The minimum direct gap of AlIn2SbAs2 (Imm2) as a function of strain along [001] under uniaxial stress

The question is this. At which strain along [001] under uniaxial stress does the minimum direct gap of AlIn2SbAs2 (Imm2) reach 0.44 eV, within 0.01 eV? We answer it with calculations using r2SCAN in GPAW 26.7.0. Runs can only be made at -1.2, 0, +1.2 and +2.4 %.

The search begins at −1.2 %, and this run gives 0.50 eV. The first setting tried was the outermost one available. The value it produced was too high. Only one direction is left open. The next run uses +1.2 % and returns 0.38 eV. Following the straight line through the last two runs leads to about 0.0 %. So the next run is at 0 %, which yields 0.44 eV. This is within the tolerance of the target, so the search ends after three runs.